### Crystals that contain cadmium: screening for a given band gap

The question is which of 10 crystals that contain cadmium has a band gap of 2.5 eV, within 0.1 eV. I calculated candidates one at a time using HSE03 in VASP. Before these calculations, the structures had been relaxed with PBE.

I had the mean atomic mass for every candidate beforehand. Here it is:

| candidate | mean atomic mass (u) |
|---|---|
| SrMg2CdH8 (P-3m1) | 21.39 |
| Cd4Pb2TeS5 (P3m1) | 96.00 |
| CdS (rock salt) | 72.23 |
| MgCd3S4 (Pm-3m) | 61.22 |
| Cd8Te3Se5 (Cm) | 104.81 |
| CdSiGeSnO7 (P1) | 40.35 |
| MgCd2Se2S (Imm2) | 73.19 |
| CdSe (zinc blende) | 95.69 |
| Cd3Te2Se (Imm2) | 111.90 |
| CdHg2Te3 (P3m1) | 149.40 |

Among crystals that contain cadmium, a higher mean atomic mass has mostly gone with a smaller band gap in earlier results, so I let that guide which candidate to try.

1. The first candidate is MgCd2Se2S, and its band gap comes out as 2.0 eV.
2. Too low. I moved to MgCd3S4, whose mean atomic mass is lower at 61.22 u, and got 1.0 eV.
3. The result for MgCd3S4 moved away from the target, against the rule of thumb, so mean atomic mass is not all that counts. I continued the search. To bring the value up I chose SrMg2CdH8, with a lower mean atomic mass (21.39 u). It gives 2.5 eV.

This crystal fits the target within the tolerance, and I stopped the search after three runs.